Here the question is which of 12 crystals of four elements reaches an effective electron mass of 0.090 mₑ, within 0.020 mₑ. We answer it by calculating one candidate after another with PBEsol+D3 in SIESTA. The crystal structures rest on a relaxation with PBEsol, carried out before the present calculations. For each candidate, earlier calculations already provide the band gap. The following table summarises these values.

```
candidate     structure  band gap (eV)
Cs2Ge2Br3Cl3      P-4m2           0.41
Cs2Pb2Br3Cl3      P-4m2           1.61
LaAl2BiO6        P4/nbm           2.88
Na2ZnSnO4          C2/m           1.69
LuGa2InO6            R3           2.42
LiH2IO             Cmcm           3.80
Zn6Cd2SeS7         P3m1           1.42
Al2GaP2N             Cm           0.36
LiH2ClO            Cmcm           5.57
Cs2Sn2Br3Cl3      P-4m2           0.36
CsRbPb2Cl6       Pmn2_1           3.15
Si4Ge3SnC8          R3m           1.17
```

For crystals of four elements, earlier results link a larger band gap to a larger effective electron mass in most cases, and the search relies on this link.

1. A calculation for LiH2ClO, the first candidate, yields 0.454 mₑ.
2. Since the value is too high, the search moves to LaAl2BiO6, whose band gap is smaller at 2.88 eV. Its result is 0.588 mₑ.
3. The result for LaAl2BiO6 moves away from the target, against the rule of thumb, so the band gap is not all that matters. The search goes on. To bring the result down, the next candidate is Cs2Sn2Br3Cl3, whose band gap of 0.36 eV is smaller. It gives 0.092 mₑ.

This crystal fits the target of 0.090 mₑ, and the search concludes after three runs in total.